Ionisation energy across a set of films that contain antimony

Which of 13 films that contain antimony has an ionisation energy of 5.340 eV, within 0.040 eV? The ionisation energy is calculated with HSE06@PBE in GPAW, one candidate at a time. Before these calculations, all structures had been relaxed with PBE.

Earlier calculations give the band gap for every candidate, as shown in the following table.

```
candidate            crystal structure                     film  band gap (eV)
PbSbBrO2(100)                     I4mm                    5.9 Å          1.974
Al4Ga6Bi5Sb5(11-20)                  –   9 Å, Bi at the surface          1.008
Al4SbAs3(010)                       Cm                    4.1 Å          2.439
AlGa2SbAs2(100)                  I-4m2                    4.2 Å          1.626
Al3SbAs2(11-20)                   P3m1                    8.3 Å          1.534
B2SbAs(11-20)                      R3m                    7.2 Å          1.073
Al2GaSbAs2(010)                      –  12 Å, Sb at the surface          1.162
Al2Ga2BiSbP2(11-20)                  –   8 Å, Bi at the surface          1.601
Al2SbAs(11-20)                     R3m                    4.2 Å          2.344
Ga5Sb3As2(110)                       –  11 Å, As at the surface          0.837
BiSb2I2Br(100)                    P2_1                    8.7 Å          1.822
Al2SbP(010)                         Cm                   10.4 Å          1.337
AlGaSbAs(11-20)                    R3m                    8.4 Å          1.422
```

Earlier results for films that contain antimony show that those with a larger band gap mostly have a higher ionisation energy. This trend guides the choice of candidates. A first calculation for Al4Ga6Bi5Sb5(11-20) gives 4.481 eV. The value is too low, so we turn to PbSbBrO2(100), whose band gap is larger at 1.974 eV. Its result is 5.900 eV. A linear estimate from the last two results places the target near a band gap of 1.593 eV. The closest remaining candidate is Al2Ga2BiSbP2(11-20), at 1.601 eV, with 5.067 eV. From a straight line through the two latest results, the target corresponds to a band gap of roughly 1.723 eV. Among the remaining crystals, AlGa2SbAs2(100) (1.626 eV) is closest. Its result is 5.317 eV. With a result inside the tolerance, this is the crystal sought, found after four runs.